Which of 12 crystals that contain tellurium has a band gap of 0.46 eV, within 0.05 eV? To find out, I calculated the band gap of the candidates one at a time with PBEsol in FLEUR. The calculations used crystal structures that had previously been relaxed with HSE06. The mean atomic mass is already known for every candidate and is listed below:

| candidate | mean atomic mass (u) |
|---|---|
| AlGaTeS2 (Imm2) | 57.69 |
| GeTe (R3m) | 100.11 |
| GaAgTe2 (I-42d) | 108.20 |
| Lu4GeSnTe2 (I-4) | 143.30 |
| ScAuTe2 (R-3m) | 124.28 |
| ZnTe (P6_422) | 96.49 |
| Bi4TeSO4 (Cmmm) | 105.96 |
| NaGaTe2 (I-42d) | 86.98 |
| Li2SnTe3 (Imm2) | 85.90 |
| Mg3Te2Se (Immm) | 67.85 |
| Al2CuAgTe4 (I-4) | 91.97 |
| Li2GeTe3 (Imm2) | 78.22 |

The search was guided by a trend seen in earlier results for crystals that contain tellurium, namely that a higher mean atomic mass mostly comes with a smaller band gap.

The first calculation, for ScAuTe2, gave 0.18 eV. To bring the value up, the next crystal needed a lower mean atomic mass. I took GaAgTe2, with 108.20 u, and the result was 0.24 eV. That is too low, so I took a crystal with a lower mean atomic mass next: GeTe, with a mean atomic mass of 100.11 u. It gave 0.45 eV. This is the crystal sought. The search took three runs in total.